# Finding the strain along a shortest lattice vector under uniaxial stress at which MoTe2 (single layer) reaches the wanted minimum direct gap

The task was to find, by calculation with LDA in FLEUR, the strain along a shortest lattice vector under uniaxial stress at which MoTe2 (single layer) has a minimum direct gap of 1.029 eV within 0.009 eV. The crystal structures were relaxed beforehand with a different method, PBEsol. Keep in mind that we can run it at 0, +1.2, +2.4 and +4.8 %, and at no other setting.

I started at 0 %, which gave 1.214 eV. The first run was at one end of the available settings, and its result came out too high. That leaves only the settings on one side, so the next run used +1.2 %, which gives 1.172 eV. A straight line through the last two runs reaches the target at about +5.3 %. The nearest setting available is +4.8 %, which gave 1.026 eV. This result is close enough to 1.029 eV, so no further runs are needed. The search took three runs in total.

The table below lists every run from the steps above, in the order they were done.

```
strain (%)  minimum direct gap (eV)
0                             1.214
1.2                           1.172
4.8                           1.026
```